The share of P replaced by N at which Ga4AsP3 (Pmm2) reaches a target volume per atom

The question here is which share of P replaced by N gives Ga4AsP3 (Pmm2) a volume per atom of 21.6 Å³, within 0.4 Å³. We calculate the volume per atom with PBE, using VASP. Our runs are limited to the settings 0, 33.3, 66.7 and 100 %.

We start at 33.3 % and obtain 18.9 Å³.
This is too low, and one run does not show which way to move, so we make a second run at 66.7 %. It gives 16.5 Å³.
We are moving away from the target, so the next run uses 0 %, on the other side, and gives 21.6 Å³.
This meets the target of 21.6 Å³ within the tolerance, and the search finishes after three runs.

To keep track of the steps, the table below sets out every run in the order in which it happens.

| share replaced (%) | volume per atom (Å³) |
|---|---|
| 33.3 | 18.9 |
| 66.7 | 16.5 |
| 0 | 21.6 |